The question is which biaxial strain in the (0001) plane brings the strain normal to the plane of Nb4VN5 (P-6m2) to 0.509 %, within 0.090 %. Calculations with PET-OMat-S in UPET answer it. Runs are possible only at -2, -1, +1 and +2 %.

At -2 %, the first result is 0.927 %. So far the result is too high. Since a crystal that is stretched in a plane usually gets thinner across it, the next setting is +1 %. It gave -0.408 %. A straight line through the last two runs reaches the target near -1.1 %. The nearest available setting is -1 %. It gives 0.450 %. This is close enough to 0.509 %. The search is complete.

For reference, each run from the steps above is listed here in sequence.

| strain (%) | normal strain (%) |
|---|---|
| -2 | 0.927 |
| 1 | -0.408 |
| -1 | 0.450 |